**How the formation energy of NbMoSe4 (single layer) depends on share of Se replaced by S**

The question is at which share of Se replaced by S the formation energy of NbMoSe4 (single layer) reaches -0.9017 eV/atom, within 0.0100 eV/atom. I answered it with PBEsol calculations in VASP 6.6.1. The settings available to me are 0, 25, 50, 75 and 100 %, and nothing in between.

I started at 75 %. That gives -0.9667 eV/atom. The result falls short of the target. One run can't tell me which way to move, so I tried 100 % as well. It came out at -1.0248 eV/atom.

From the last two runs, a linear estimate gives about 47 %. The closest available choice is 50 %. The result there is -0.8986 eV/atom. This one is within the tolerance. The search is finished.